### Longitudinal speed of sound among crystals of space group Pmm2

Using PBEsol in the unnamed code, the longitudinal speed of sound of 13 crystals of space group Pmm2 is calculated one candidate at a time until one lies within 0.10 km/s of 6.06 km/s. The table below lists the volume per atom of each candidate from earlier calculations.

```
candidate   volume per atom (Å³)
TaWCN                       10.5
AlTlAsP                     24.8
Al2Ga4AsP5                  20.6
TaMoCN                      10.4
SiSn                        26.7
InCuAg2                     16.5
MgTi2PbO6                   12.7
AgPtMo2                     15.2
TiAl3                       15.9
TaMoN2                      10.3
Al6Sb3AsP2                  24.9
TaWMo2As4                   16.1
TaWMo2P4                    14.5
```

For crystals of space group Pmm2, earlier results indicate that the longitudinal speed of sound is mostly lower where the volume per atom is larger. The choice of candidates follows this. Starting with TiAl3, the result is 7.59 km/s. This lies above the target. With its larger volume per atom of 24.8 Å³, AlTlAsP is calculated next and gives 4.31 km/s. A linear estimate from the last two results places the target near a volume per atom of 20.1 Å³. The closest remaining candidate is Al2Ga4AsP5, at 20.6 Å³, with 6.26 km/s. For the target of 6.06 km/s, the computed values and the search rule place the required volume per atom between 20.6 Å³ and 24.8 Å³. No remaining candidate has volume per atom in this range, so the search was stopped after three runs. The nearest value obtained was 6.26 km/s, for Al2Ga4AsP5.